# Finding the biaxial strain in the (001) plane that gives ZnO (P4_2/mnm) the right band gap

The aim here is to find the biaxial strain in the (001) plane at which the band gap of ZnO (P4_2/mnm) reaches 0.836 eV, within 0.010 eV. Calculations with vdW-DF-cx in SIESTA provide the answer. Because runs can only be performed at 0, +1, +2 and +3 %, the question comes down to choosing among these settings.

To begin with, a run at +2 % gives 0.862 eV. That is too high, but a single run does not reveal which way to go, so a second run follows at +1 %. It gives 0.911 eV. A linear estimate from the last two runs points to roughly +2.5 %, so the next run uses the nearest available setting, +3 %, and yields 0.812 eV. No available setting delivers the target of 0.836 eV within the tolerance. It lies between the results of the neighbouring settings +2 % and +3 %, of which +3 % is closer at 0.812 eV. Drawing a straight line between those two results suggests the target would be met at around +2.5 %.